Which of 12 crystals that contain silicon has an effective hole mass of 1.003 mₑ, within 0.100 mₑ, is settled here by calculating the candidates one after another with RPBE in VASP. Structural relaxation had already been done with PBEsol, and the calculations use those structures. Listed in the following table is the band gap of each candidate, as obtained in earlier calculations.

\begin{tabular}{lr}
\hline
candidate & band gap (eV) \\
\hline
SiSnSe4 (C2) & 1.11 \\
SiGeSnPbO8 (Imm2) & 0.59 \\
TiNi4SiO8 (F-43m) & 1.00 \\
CsAlSiO4 (Pnc2) & 4.08 \\
HfSiGeSnO8 (Imm2) & 2.09 \\
TiSiGeSnO8 (Imm2) & 1.94 \\
HfSi3C4 (P3m1) & 0.97 \\
Si5Ge9 (R3m) & 0.53 \\
Mg2SiGeO6 (Cc) & 3.78 \\
MgSiN2 (Pna2\_1) & 4.20 \\
Si2GeSnO8 (Pm) & 2.40 \\
Ge2SiN4 (P2\_1/m) & 2.99 \\
\hline
\end{tabular}

For crystals that contain silicon, earlier results indicate that a larger band gap usually comes with a larger effective hole mass. The search uses this as a guide.

The first candidate is HfSi3C4, with an effective hole mass of 0.398 mₑ. With the value too low, SiSnSe4 follows, having a larger band gap of 1.11 eV. It gives 1.032 mₑ. This crystal is therefore the one that was sought.